How the share of Ba replaced by Ca is chosen to give Ba3SrNb2O9 (P-3m1) a wanted lattice parameter c

For Ba3SrNb2O9 (P-3m1), a lattice parameter c of 8.1133 Å is wanted, with a tolerance of 0.0020 Å. The share of Ba replaced by Ca is changed from run to run, and the lattice parameter c is calculated each time with r2SCAN in the unnamed plane-wave code. The choice of settings is limited, since a run can be set up only at 0, 33.3, 66.7 and 100 %.

The first run is made at 66.7 %, and a value of 8.1081 Å is obtained. Here the result lies too low. To find out which way to go, a second run is needed, and it is made at 100 %. A value of 8.1137 Å is obtained. With 8.1137 Å at 100 %, the target of 8.1133 Å is met, after two runs in total. When the results of the runs are interpolated, a setting of about 97.6 % is found for exactly 8.1133 Å.